Search across crystals of space group R3m for a given band gap

The aim is to find, among 12 crystals of space group R3m, one with a band gap of 1.62 eV within 0.10 eV. Candidates are calculated one by one using r2SCAN+D3(BJ) in the unnamed plane-wave code. Each candidate's mean nearest-neighbour distance has already been calculated. The values are summarised in the table below.

| candidate | mean nearest-neighbour distance (Å) |
|---|---|
| Bi4Te5Se | 3.055 |
| AlInP2 | 2.402 |
| InBiS3 | 2.658 |
| Sb2TeSe2 | 2.901 |
| Bi2Se3 | 2.894 |
| ZrHf2GeO8 | 2.105 |
| Zn2Hg2TeSe2S | 2.491 |
| InBiSe3 | 2.784 |
| InSbSe3 | 2.755 |
| AlSbO3 | 1.886 |
| WS2 | 2.404 |
| InBiTe3 | 2.999 |

The search draws on a trend seen in earlier results for crystals of space group R3m, where a larger mean nearest-neighbour distance mostly comes with a smaller band gap. The calculation for ZrHf2GeO8, the first candidate, yields a band gap of 2.83 eV. As the value exceeds the target, a crystal with a larger mean nearest-neighbour distance is chosen next. This is Zn2Hg2TeSe2S, at 2.491 Å, and the result is 0.15 eV. The last two results, joined by a straight line, indicate a mean nearest-neighbour distance of around 2.279 Å. The closest candidate still available is AlInP2 (2.402 Å). Its result is 1.66 eV. With this result inside the tolerance, the crystal sought has been found.